This section searches 15 crystals of space group Pm-3m that contain carbon for one whose volume per atom is 10.7 Å³, within 0.2 Å³. Each candidate is calculated in turn with PET-OMat-S in UPET 0.3.1.

The following table lists the candidates and their mean atomic masses, which are already known.

| candidate | mean atomic mass (u) |
|---|---|
| MgNi3C | 42 |
| Mn3GaC | 49 |
| Ti4CN3 | 31 |
| Cr4C3N | 32 |
| HfTa3C4 | 96 |
| HgRu3C | 103 |
| Ru3GaC | 77 |
| TiTa3C4 | 80 |
| TiCo3C | 47 |
| Ni3HgC | 78 |
| Fe4C | 47 |
| Ca3TeC | 52 |
| Pd4C | 88 |
| Pt4C | 158 |
| Ta4PC3 | 99 |

Earlier results for crystals of space group Pm-3m that contain carbon show that those with a higher mean atomic mass mostly have a larger volume per atom. This guides the choice of the next candidate.

1. The first result is that of Ru3GaC: 13.0 Å³.
2. This is too high, so a crystal with a lower mean atomic mass is next: Ca3TeC, whose mean atomic mass is 52 u. It gives 25.4 Å³.
3. With Ca3TeC, the result moved in the wrong direction, so the mean atomic mass does not fully determine the outcome. The search continues from here. With the value too high, a candidate with a lower mean atomic mass follows. Ti4CN3, whose mean atomic mass is 31 u, gives 9.7 Å³.
4. A straight line through the last two results puts the target at a mean atomic mass of about 32 u. Of the candidates left, Cr4C3N comes nearest (32 u), and it gives 8.5 Å³.
5. The rule of thumb does not hold for Cr4C3N, whose result moved away from the target. Other factors besides the mean atomic mass play a part, and the search goes on. With the value too low, a candidate with a higher mean atomic mass follows. TiCo3C, whose mean atomic mass is 47 u, gives 10.6 Å³.

With this, the search has found the crystal it was looking for after five runs.